Sought is the pressure at which SiGeO4 (Cmmm) has a minimum direct gap of 4.742 eV (within 0.020 eV). Calculations with HSE06@PBE in GPAW are used for this. All structures had been relaxed beforehand, with PBE. The runs are restricted to 0, 2, 4, 6 and 8 GPa.

The search is started at 8 GPa, where 5.070 eV results. Too high a value was returned by the first run, made at an extreme setting. This left settings on a single side, of which 4 GPa was taken next. It gave 4.855 eV.

From a straight line through the last two results, the target is expected near 1.9 GPa. The run is made at 2 GPa and gives 4.745 eV. This result is accepted, as it falls within the tolerance of the target. The search required three runs.